# Finding the share of Se replaced by S at which SbSeI (Pnma) reaches a chosen density

This section shows how the share of Se replaced by S needed for a density of 5.427 g/cm³ in SbSeI (Pnma) can be found by calculation. We accept a deviation of 0.020 g/cm³ and use PET-MAD-S 1.6+D3(BJ) in UPET. The available settings are limited to 0, 25, 50, 75 and 100 %, and the answer must be sought among these.

Our starting point is 75 %, which gives 5.310 g/cm³.
The result falls short of the target. With only one point, the right direction is unknown, so a second calculation follows at 100 %. It gives 5.185 g/cm³.
If we draw a straight line through the last two runs, it meets the target at roughly 52 %. We therefore take the nearest available setting, 50 %, and obtain 5.433 g/cm³.
This meets the target of 5.427 g/cm³: at 50 %, the value is 5.433 g/cm³. In total, three runs were needed.